Which strain along [001] under uniaxial stress gives SiO2 (rutile) a density of 4.153 g/cm³? The tolerance is 0.005 g/cm³. Runs with PBE in VASP 6.6.1 settle this. Only the settings -3, -1.5, 0, +1.5 and +3 % are available for runs.

The first run, at 0 %, gives 4.133 g/cm³. It is known that stretching a crystal usually lowers its density. The value reached so far is too low. The next run therefore uses -1.5 %. Its result is 4.156 g/cm³. The result matches the target of 4.153 g/cm³ within the tolerance. The search stops after two runs. Interpolating between the runs gives about -1.30 % for exactly 4.153 g/cm³.